This search covers 12 crystals that contain boron. It seeks a density of 4.5 g/cm³ (tolerance 0.2 g/cm³) and calculates it with MS-B86bl in VASP for one candidate at a time.

Known mean atomic masses of the candidates:

| candidate | structure | mean atomic mass (u) |
|---|---|---|
| BAs | wurtzite | 42.9 |
| NbB | Cmcm | 51.9 |
| Al2BP3 | P3m1 | 26.3 |
| TiB | Cmcm | 29.3 |
| Ni2BC | Amm2 | 35.1 |
| B4As3P | Cm | 37.4 |
| AlBN2 | Pmn2_1 | 16.5 |
| BP | wurtzite | 20.9 |
| InBSb2 | P3m1 | 92.3 |
| Ni2BC | C2/m | 35.1 |
| NiB | Cmcm | 34.8 |
| Ga3In4BSb8 | P3m1 | 103.3 |

Among crystals that contain boron, a higher mean atomic mass has mostly gone with a higher density in earlier results, and the choice follows this.

The search starts with Al2BP3, which gives 2.4 g/cm³. Too low. Next comes BAs, with a higher mean atomic mass of 42.9 u, giving 5.1 g/cm³. A linear estimate gives a mean atomic mass of about 39.2 u. The closest remaining candidate is B4As3P, at 37.4 u, with 4.7 g/cm³. This crystal is the one looked for, found after three runs.